We wanted to find the share of Y replaced by Sc at which the lattice parameter a of YSb (rock salt) came to 4.308 Å, within 0.010 Å, and answered this with PBE calculations in VASP. Calculations were limited to the settings 0, 33.3, 66.7 and 100 %.

The search started with a run at 66.7 %, which gave 4.234 Å.

The value was too low. Since one run could not tell us the direction, we tried 33.3 % next and obtained 4.308 Å. The value was within the tolerance of the target, which ended the search.